At which pressure does the change in volume per atom of GaAlP2 (P3m1) reach −4.30 %, within 0.30 %? We answer this with PET-OMAD-S calculations in UPET. Only the settings 2, 4, 6 and 8 GPa can be used.

First run: 8 GPa, giving −7.95 %. The search started at an end of the range. That result is too low. The remaining settings all lie on one side. We run 4 GPa next and obtain −4.40 %. The result meets the target of −4.30 % within the tolerance. The search ends after two runs.